The question is which of 12 crystals that contain indium has an effective hole mass of 0.355 mₑ, within 0.080 mₑ. Candidates were calculated one after another with PBEsol using CP2K.

Values of the minimum direct gap, obtained in earlier calculations, are available for all candidates and are listed below.

```json
[
  {"candidate": "Al2Ga2InAs5", "structure": "R3m", "minimum direct gap (eV)": 0.30},
  {"candidate": "LiInTe2", "structure": "I-42d", "minimum direct gap (eV)": 1.35},
  {"candidate": "ScAlIn2N4", "structure": "R-3m", "minimum direct gap (eV)": 1.74},
  {"candidate": "InAlN2", "structure": "C2", "minimum direct gap (eV)": 0.97},
  {"candidate": "AlGaInP3", "structure": "P3m1", "minimum direct gap (eV)": 0.97},
  {"candidate": "ScAl2InS6", "structure": "R3", "minimum direct gap (eV)": 2.08},
  {"candidate": "YV2InO8", "structure": "I-4", "minimum direct gap (eV)": 2.01},
  {"candidate": "Al2InAs2P", "structure": "P3m1", "minimum direct gap (eV)": 0.80},
  {"candidate": "Al4InSb5", "structure": "R3m", "minimum direct gap (eV)": 0.68},
  {"candidate": "AlGaIn2N4", "structure": "Cm", "minimum direct gap (eV)": 0.51},
  {"candidate": "Ga2InBiO6", "structure": "R3", "minimum direct gap (eV)": 2.32},
  {"candidate": "AlIn4P5", "structure": "Imm2", "minimum direct gap (eV)": 0.86}
]
```

In the search, use was made of the tendency, seen in earlier results for crystals that contain indium, of a larger minimum direct gap to go mostly with a larger effective hole mass.

1. The search was begun with AlIn4P5, for which 0.165 mₑ was obtained.
2. This result is too low, so a candidate with a larger minimum direct gap was taken next: InAlN2, with a minimum direct gap of 0.97 eV. It gave 0.325 mₑ.

The search was accordingly concluded, this crystal being the one that was looked for.